## On the pressure required for a given volume per atom in MnTe (NiAs type)

This page records a search for the pressure that brings the volume per atom of MnTe (NiAs type) to 19.3 Å³ (tolerance 0.1 Å³), using LDA as implemented in CP2K 2026.2. The setting may take the values 0, 2, 4 and 6 GPa and no others.

The value obtained at 4 GPa, the starting point, is 20.0 Å³.

So far the value is too high. It is known that pressure lowers the volume per atom. The search therefore continues with 6 GPa, and the result is 19.3 Å³. As this lies within the tolerance around the target value, 19.3 Å³, the search stops here after two runs.